Goal: a minimum direct gap of 6.664 eV, within 0.200 eV. Candidates: 14 crystals of space group R-3 that contain oxygen. Method: PBE0@PBE in GPAW, one candidate per run. Before these calculations, the structures had been relaxed with PBEsol. We already have the mean atomic mass for all candidates. They are listed here.

| candidate | mean atomic mass (u) |
|---|---|
| LiBiO3 | 53 |
| Ba2TaBiO6 | 76 |
| Ba2SrSeO6 | 54 |
| Li8ZrO6 | 16 |
| Ca3WO6 | 40 |
| Li8SnO6 | 18 |
| Al3GaO6 | 25 |
| SiGe3O8 | 31 |
| CaMgC2O6 | 18 |
| MgSnO3 | 38 |
| AlGaO3 | 29 |
| CdSnO3 | 56 |
| SnSiO3 | 39 |
| Ba2LaTaO6 | 69 |

Earlier results for crystals of space group R-3 that contain oxygen show that a higher mean atomic mass mostly goes with a smaller minimum direct gap. This guides the choice.

We start with SiGe3O8. The result is 4.045 eV.

This is too low. So the next crystal should have a lower mean atomic mass. We take Li8ZrO6, with mean atomic mass 16 u. It gives 7.968 eV.

Above the target. Next candidate: AlGaO3, with a higher mean atomic mass of 29 u. Result: 6.696 eV.

That matches the target. The search stops here.